The question is which share of S replaced by Te brings the volume per atom of PbS (rock salt) to 28.9 Å³, within 0.4 Å³. Calculations with r2SCAN in VASP 6.6.1 answer it. The set of possible settings is limited to 0, 25, 50, 75 and 100 %.

First setting: 75 %. Result: 32.9 Å³. Too high. A probe at 25 % is needed to find the direction. It yields 28.8 Å³.

The result lies within the tolerance. No further runs are needed. Between the runs, the value 28.9 Å³ would fall at roughly 26.2 %.